**Searching crystals that contain cadmium for a given maximum zone-centre phonon frequency without LO shift**

The aim is to find, among 15 crystals that contain cadmium, one with a maximum zone-centre phonon frequency without LO shift of 246.59 cm⁻¹ (tolerance 20.00 cm⁻¹). Each candidate is calculated in turn with MACE-MPA-0+D3(BJ) in MACE 0.3.16.

Each candidate already has a calculated bulk modulus from earlier work. These are the values:

```
candidate   structure  bulk modulus (GPa)
CdHgSeS          P3m1               49.33
Sc2CdSnO6       P-6m2              137.90
Cd3Hg2SeS4        R3m               53.92
Zn3Cd5S8           Cm               63.50
ZnCdGeO4         Pmma              147.52
CdSn5O6            Cm               49.61
ZnCdSnO4         Pmma              136.81
MgCd2Te2Se         Cm               41.55
ZnCd4TeSe4        R3m               44.70
MgZn4CdO6          Cm              122.74
Zn2CdTe3       Cmc2_1               48.72
MgZn2CdTe4         Pm               45.23
Cd2SiSnO6          R3              146.99
CdHgTeSe         P3m1               40.62
Cd4HgTe5           Cm               38.60
```

Earlier results for crystals that contain cadmium show that those with a higher bulk modulus mostly have a higher maximum zone-centre phonon frequency without LO shift. That guides the choice here.

ZnCdGeO4 first: 719.99 cm⁻¹.

Above target, so the next candidate has a lower bulk modulus: ZnCd4TeSe4 at 44.70 GPa. It gives 213.48 cm⁻¹.

Linear estimate from the last two points: bulk modulus about 51.42 GPa. Nearest candidate left: CdSn5O6 at 49.61 GPa. Result: 455.28 cm⁻¹.

Since the value is too high, a lower bulk modulus is needed. MgZn2CdTe4, with 45.23 GPa, gives 257.59 cm⁻¹.

This crystal meets the target within the tolerance. Total: four runs.